Using VASP 6.6.1 with PBE, runs for BP (zinc blende) at different values of biaxial strain in the (001) plane are made until the density comes within 0.01 g/cm³ of 2.92 g/cm³. Only 0, +0.75, +1.5 and +2.25 % are available as settings for the runs.

At 0 %, the first calculation returns 2.95 g/cm³. Result too high at this point. It is known that stretching a crystal usually lowers its density. Following that, +0.75 % was tried and gave 2.92 g/cm³. This meets the tolerance. Search finished.